For 14 zinc-doped crystals, the question is which one has a maximum gap near the Fermi level of 2.510 eV, give or take 0.100 eV. The maximum gap near the Fermi level of each candidate is calculated in turn with PBEsol in VASP 6.6.1. Listed below is the distance to the site's neighbours of the candidates, as found in earlier calculations.

| candidate | crystal structure | defect | mean distance to neighbours (Å) |
|---|---|---|---|
| AlPO4 | C222_1 | Zn-doped, cell of 24 atoms | 1.903 |
| Al2B3N5 | Cm | Zn-doped, cell of 30 atoms | 1.936 |
| CuRhO2 | R-3m | Zn-doped, cell of 28 atoms | 1.922 |
| GaAl3N4 | P3m1 | Zn-doped, cell of 32 atoms | 1.988 |
| Al3AsP2 | Imm2 | Zn-doped, cell of 30 atoms | 2.392 |
| AlGa2As2P | I-4m2 | Zn-doped, cell of 30 atoms | 2.416 |
| Li2Ta2PbO7 | I4/mmm | Zn-doped, cell of 24 atoms | 2.009 |
| Sc3In2N5 | C2/m | Zn-doped, cell of 30 atoms | 2.293 |
| AlBN2 | P3m1 | Zn-doped, −1% biaxial strain in the (0001) plane, cell of 36 atoms | 1.969 |
| Al2GaAsP2 | P3m1 | Zn-doped, cell of 24 atoms | 2.399 |
| AlN | wurtzite | Zn-doped, cell of 48 atoms | 2.005 |
| ScAl2GaO6 | R3 | Zn-doped, cell of 40 atoms | 2.090 |
| ScSbTe3 | – | Zn-doped, sheet, cell of 20 atoms | 3.222 |
| GaCuSe2 | I-42d | Zn-doped, cell of 32 atoms | 2.432 |

Within zinc-doped crystals, earlier results point to a smaller maximum gap near the Fermi level for those with a larger distance to the site's neighbours, in most cases. This serves as a guide in the search.

First in line is Zn-doped AlN, with a maximum gap near the Fermi level of 3.744 eV. Since the value is above the target, a candidate with a larger distance to the site's neighbours is chosen: Zn-doped Al3AsP2, at 2.392 Å. Its result is 1.200 eV. A straight line through the last two results puts the target at a distance to the site's neighbours of about 2.193 Å. Of the remaining candidates, Zn-doped Sc3In2N5 comes nearest (2.293 Å), and it gives 1.184 eV. The result for Zn-doped Sc3In2N5 moved away from the target, against the rule of thumb, so distance to the site's neighbours is not all that counts. The search goes on. With the result too low, Zn-doped Li2Ta2PbO7 follows, having a smaller distance to the site's neighbours of 2.009 Å. It gives 2.472 eV. Here the search is complete. This is the crystal that matches 2.510 eV.